**Finding a set density among crystals of space group P4/mmm**

This entry searches 9 crystals of space group P4/mmm for one with a density of 7.19 g/cm³, within 0.30 g/cm³. Candidates are calculated one by one with rMS-RPBEl in VASP 6.6.1.

The mean atomic mass is known for all candidates and is given here.

```
candidate,mean atomic mass (u)
Ca6SiSnO2,41.93
CaCuO2,33.91
TaPt,188.01
TiAlAg2,72.65
WMo2,125.25
CdPbSe2,119.39
In4NiCu,96.92
CdHgO2,86.25
In4NiAg,104.31
```

In earlier data on crystals of space group P4/mmm, candidates whose mean atomic mass is higher mostly also have a density that is higher. The next pick relies on this.

Starting with CaCuO2 gives a density of 4.61 g/cm³. Too low. Next is a crystal with a higher mean atomic mass, TiAlAg2 at 72.65 u. Result: 7.22 g/cm³. This crystal meets the target. Done.